To answer at which share of Si replaced by Sn the lattice parameter a of Si (diamond) reaches 6.42 Å within 0.06 Å, runs with PET-OMAD-S in UPET are carried out. Only the settings 0, 25, 50, 87.5 and 100 % were available for the runs.

The first run, at 0 %, gives 5.43 Å.
Because the opening run already used the outermost setting and came out too low, the search could move in one direction only. The next run used 25 %, with the result 5.70 Å.
From a straight line through the last two points, about 92 % should reach the target. Running at the nearest setting, 87.5 %, gives 6.39 Å.
This is within the tolerance, so the search ends here.